Which of these 11 crystals that contain lead has a Young's modulus of 30.84 GPa, give or take 1.00 GPa? We work through them one by one with EAM runs in LAMMPS. For a start, here is the mean nearest-neighbour distance of each candidate from earlier calculations.

```
candidate,structure,mean nearest-neighbour distance (Å)
Ag3Pb,Cu3Au type,3.062
AgPb,P4/nmm,2.982
Au3Pb,Cu3Au type,3.050
Ag3Pb,Fm-3m,2.975
AgPb,CsCl type,3.110
AlPb3,Cu3Au type,3.383
Al2Pb,CdI2 type,2.919
Cu2Pb,I4/mmm,2.714
Al3Pb,Cu3Au type,3.123
Cu3Pb,R-3m,2.604
MgPb3,Cu3Au type,3.404
```

Earlier results for crystals that contain lead show that those with a larger mean nearest-neighbour distance mostly have a lower Young's modulus, which helps pick the next candidate. The first run is Al3Pb, giving 20.97 GPa. That falls short. Trying a smaller mean nearest-neighbour distance with Ag3Pb (Fm-3m) (2.975 Å) gives 35.31 GPa. Linear estimate: a mean nearest-neighbour distance of about 3.021 Å. The nearest remaining candidate is Au3Pb at 3.050 Å, which gives 51.00 GPa. The result for Au3Pb goes against the guide, so there is more at play than mean nearest-neighbour distance. We keep going. Since the value exceeds the target, the next candidate is AgPb (CsCl type), whose mean nearest-neighbour distance is larger at 3.110 Å. Its result is 30.21 GPa. That matches 30.84 GPa within the tolerance, so this is our crystal.